Which of the crystals of three elements has the elastic constant C44 we want

Here is how I searched the 11 crystals of three elements for one with an elastic constant C44 of 110.79 GPa, to within 5.00 GPa. Each elastic constant C44 was calculated separately with SevenNet-l3i5 in SevenNet.

The table below lists the mean nearest-neighbour distance of each candidate, taken from earlier calculations.

| candidate | mean nearest-neighbour distance (Å) |
|---|---|
| Ge3Sn4Pb (P3m1) | 2.71 |
| TaWMo2 (F-43m) | 2.78 |
| MgZnSe2 (R3m) | 2.51 |
| LaAlSe3 (P6_3/mmc) | 2.61 |
| ZrGe5N8 (R-3m) | 1.96 |
| VRuSi (half-Heusler) | 2.46 |
| GaAgO2 (R-3m) | 2.05 |
| TaCrN2 (P-3m1) | 2.09 |
| CsRbBr2 (P4/mmm) | 3.70 |
| Ni2Cu3Rh3 (R-3m) | 2.49 |
| Co2NiCu (I4/mmm) | 2.46 |

Among crystals of three elements, a larger mean nearest-neighbour distance has mostly gone with a lower elastic constant C44 in earlier results, which helped decide which candidate to try.

For VRuSi, the first one I calculated, the result was 46.18 GPa. Being too low, the result pointed to a crystal with a smaller mean nearest-neighbour distance. That was ZrGe5N8, at 1.96 Å, with a result of 109.48 GPa. This is therefore the crystal the search was meant to find, reached after two runs.